Calculations with SevenNet-l3i5, run in SevenNet 0.13.0, were set up to find the biaxial strain in the (001) plane at which the in-plane stress of TiPtSi2 (Pmn2_1) reached 1.9 GPa, give or take 0.2 GPa. Only a fixed set of settings was available for the simulations: -1.5, -0.75, +0.75 and +1.5 %.

The first run, at +0.75 %, gave 1.1 GPa.

With the current value too low, the search drew on a basic fact: more stretching needs more tensile stress. Following it, the next run was made at +1.5 % and gave 2.0 GPa.

With that, the target of 1.9 GPa was met, and the search stopped.

Interpolating between the runs, exactly 1.9 GPa would have been reached at about +1.417 %.